## Pressure required for a target lattice parameter a in GeSn (zinc blende)

The question was at which pressure the lattice parameter a of GeSn (zinc blende) reached 6.0939 Å, within 0.0070 Å. It was answered with r2SCAN+rVV10 calculations in VASP 6.6.1. Runs were available for 0, 1, 2 and 4 GPa, and only for these.

A first run was made at 0 GPa. It gave 6.1098 Å. 1 GPa was run next and gave 6.0760 Å. It lay on the side indicated by physics, since pressure usually shortens the lattice parameters and the value so far had been too high. Neither 0 GPa nor 1 GPa gave a result within the tolerance, although the target of 6.0939 Å lay between their results and no available setting lay between them. The closest result was 6.1098 Å, for 0 GPa. A straight line between the two results reached the target at about 0.5 GPa.